### Locating a given formation energy among crystals of space group C2/m that contain nitrogen

The aim is to identify, among 8 crystals of space group C2/m that contain nitrogen, a crystal whose formation energy is −1.645 eV/atom to within 0.040 eV/atom. Candidates are calculated one after another with PBEsol using ABINIT.

The mean atomic mass of each candidate is already known and is listed below.

```
candidate   mean atomic mass (u)
Sc2GaInN4                  41.31
Sc4GaN5                    31.96
Sc4InN5                    36.47
WN                         98.92
ZrHf2Sn3N8                 65.46
ZrTiN2                     41.78
Sc4AlN5                    27.68
ScInN2                     46.95
```

The choice of candidate is guided by earlier results for crystals of space group C2/m that contain nitrogen: where the mean atomic mass is higher, the formation energy is mostly higher as well. Sc4GaN5 is taken first. Its formation energy comes out as −1.697 eV/atom. This result is too low. A crystal with a higher mean atomic mass is therefore next. This is Sc4InN5, with a mean atomic mass of 36.47 u. It gives −1.639 eV/atom. This crystal is the one that was sought, and the search ends here.